The question is this. At which pressure does the shortest interatomic distance of Pt (fcc) reach 2.604 Å, within 0.010 Å? We answer it with calculations using PBE in the unnamed plane-wave code. The choice is restricted. Runs are possible at -2, -1, 0, 3, 30, 50 and 100 GPa, and not at values in between.

The first run, at 0 GPa, gives 2.809 Å.
Here the result is too high. Since pressure usually brings the atoms closer together, we can tell where to look rather than guess. The next run uses 30 GPa, and it yields 2.721 Å.
The last two runs define a straight line. It meets the target at about 69.9 GPa, so we take the nearest setting, 50 GPa. The result is 2.681 Å.
A linear estimate from the last two runs puts the target at about 88.5 GPa. The closest setting we can use is 100 GPa, and it gives 2.607 Å.
We are now within the tolerance, and the search is complete.